This page records a search among 11 crystals that contain arsenic for a transverse speed of sound of 2.4 km/s, within 0.1 km/s. Each candidate is calculated in turn with PBEsol in the unnamed code.

Known values of mean atomic mass for all candidates are given in the following table.

```
candidate  structure  mean atomic mass (u)
BaSrAsCl      P4/mmm                    84
InAs       rock salt                    95
Al5AsP4         Imm2                    33
ZnCd3As8        C222                    83
Zr2AsN        P4/mmm                    68
CuGeAsTe         R3m                    85
GaIn2As3        Imm2                    87
La5As4P         Immm                   103
Sc2AsS          R-3m                    49
CdPbAsP           Cc                   106
AlWAsC          P3m1                    74
```

Previous calculations on crystals that contain arsenic mostly show a lower transverse speed of sound for those with a higher mean atomic mass. The search was guided accordingly.

A first calculation for ZnCd3As8 yields 1.9 km/s. Too low a value is found, so the search moves to a lower mean atomic mass. For Zr2AsN, with 68 u, 3.6 km/s is obtained. With the result above the target, AlWAsC is calculated next, as its mean atomic mass of 74 u is higher. This yields 2.3 km/s. The search is complete at this point. The crystal sought is this one, found after three runs.